**The effective electron mass of crystals that contain zinc and how to select by it**

In this exercise we search among 8 crystals that contain zinc for one whose effective electron mass is 0.138 mₑ within 0.009 mₑ. Each candidate is calculated in turn with r2SCAN in VASP 6.6.1.

The table below lists, for each candidate, the minimum direct gap obtained in earlier calculations.

| candidate | structure | minimum direct gap (eV) |
|---|---|---|
| Cs4ZnAsP | R3m | 1.379 |
| ZnTe | P3m1 | 1.800 |
| Zn3CdO4 | Cm | 0.751 |
| ZnGe2SnO7 | C2 | 2.951 |
| Mg3Zn2Be3S8 | C2/m | 2.265 |
| Zn2Cd3HgS6 | Cm | 1.353 |
| HfZn4SiO8 | I-4 | 3.098 |
| MgZn4O5 | P6_3mc | 1.551 |

The search is guided by a trend seen in earlier results for crystals that contain zinc. In these, the ones with a larger minimum direct gap mostly have a larger effective electron mass as well.

The first candidate is Zn2Cd3HgS6, and its effective electron mass comes out as 0.150 mₑ.

This is too high, so we turn to a crystal with a smaller minimum direct gap: Zn3CdO4, whose minimum direct gap is 0.751 eV. It gives 0.143 mₑ.

The result meets the condition, so this is the crystal sought, found after two runs.